## Finding the thickness of a film with (11-20) faces that gives ZnSe (R3m) a wanted band gap

I ask at which thickness of a film with (11-20) faces the band gap of ZnSe (R3m) reaches 3.50 eV, within 0.03 eV, and answer it with HISS calculations in the unnamed code. Before these calculations I relaxed the crystal structures with a different method, HSE06. I can only run calculations at the following settings: 4, 6, 8 and 10 Å.

Beginning with 10 Å, I get 3.31 eV. The first run used a setting at one end of the available range, and its result was too low. Only the settings on one side of it are left, so I run 8 Å next. It gives 3.43 eV.

The direction was right but the step too short. At 6 Å, further on, the result is 3.51 eV. This meets the target of 3.50 eV within the tolerance, so no further run is needed.